The following question is considered: which of 11 crystals that contain aluminium has a maximum zone-centre phonon frequency without LO shift of 320 cm⁻¹, within 20 cm⁻¹? The maximum zone-centre phonon frequency without LO shift is obtained with PET-OMAD-S in UPET, one candidate after another.

Values of the mean atomic mass, known beforehand for every candidate, are collected in the following table.

| candidate | mean atomic mass (u) |
|---|---|
| Sc2AlInN4 (P4/mmm) | 36.0 |
| AlIn4Sb4As (P4mm) | 104.8 |
| AlTlSb2 (P-4m2) | 118.7 |
| ScAl2In3N6 (Cm) | 44.0 |
| Al3Ga2BAs6 (P3m1) | 56.7 |
| Sc2AlGaN4 (P2/m) | 30.3 |
| Al2AsP (P2_13) | 40.0 |
| Al3Ga3WO12 (R3) | 35.0 |
| TiAlRuW (F-43m) | 89.9 |
| YScAl2N4 (Pmm2) | 30.5 |
| Ti2AlW (P4_2/mmc) | 76.6 |

Among crystals that contain aluminium, earlier results indicate that the maximum zone-centre phonon frequency without LO shift is mostly lower where the mean atomic mass is higher. The candidates are selected with this in mind.

The first candidate is YScAl2N4, for which a maximum zone-centre phonon frequency without LO shift of 705 cm⁻¹ is obtained. The value is too high. The next candidate is therefore TiAlRuW, whose mean atomic mass is higher, at 89.9 u, and for which 331 cm⁻¹ is obtained. With this, the crystal that was sought has been found.